At which biaxial strain in the (001) plane does the birefringence of ZrHfO4 (P-4m2) reach -0.14, within 0.01? We answer this with PBEsol calculations in VASP 6.6.1. Runs can be performed at -1.2, 0, +1.2 and +2.4 %, but not at any intermediate setting.

A first run at 0 % gives -0.12. Too high so far. To see which way to move, we add a run at +2.4 %, giving -0.17. A linear estimate from the last two results points to about +1.0 %, so we run at +1.2 % and obtain -0.14. The target is met at +1.2 %, with -0.14, after three runs.